# Finding a crystal with a chosen minimum direct gap among crystals of space group Cm

We want to find, among 9 crystals of space group Cm, a crystal with a minimum direct gap of 1.6 eV, allowing 0.1 eV either way. The minimum direct gap is calculated one candidate after another with HSE06 in VASP. The crystal structures used here had been relaxed beforehand with another method, LDA. We begin with the mean atomic mass, already known for each candidate and collected in the table.

| candidate | mean atomic mass (u) |
|---|---|
| ScGaN2 | 35.7 |
| Cs2Ge2Br3Cl3 | 75.7 |
| Ge5Te4S | 90.6 |
| ScGa2PO7 | 29.8 |
| Cs2Sn2Br3Cl3 | 84.9 |
| ScInN2 | 46.9 |
| Cs2Pb2Br3Cl3 | 102.6 |
| Zn4Se3S | 66.3 |
| Bi3SbTe5Se | 146.6 |

For crystals of space group Cm, earlier results indicate that mean atomic mass and minimum direct gap mostly run against each other. A higher mean atomic mass tends to mean a smaller value of minimum direct gap, and we let this steer the search.

For Cs2Sn2Br3Cl3, our first candidate, the result is 0.4 eV. The value lies below the target, so the next candidate should have a lower mean atomic mass. We take Zn4Se3S, with 66.3 u, and obtain 2.9 eV. A linear estimate from the last two points places the target at a mean atomic mass of roughly 76.0 u. We therefore take Cs2Ge2Br3Cl3 (75.7 u), the nearest of those left, and obtain 0.7 eV. We now check whether any candidate remains worth computing. The results collected so far, interpreted through the rule that guided the search, indicate that the wanted crystal has a mean atomic mass between 66.3 u and 75.7 u. Among the untried candidates there is none with a mean atomic mass in that range, so the search for 1.6 eV ends here after three runs. The closest value we reached was 0.7 eV, belonging to Cs2Ge2Br3Cl3.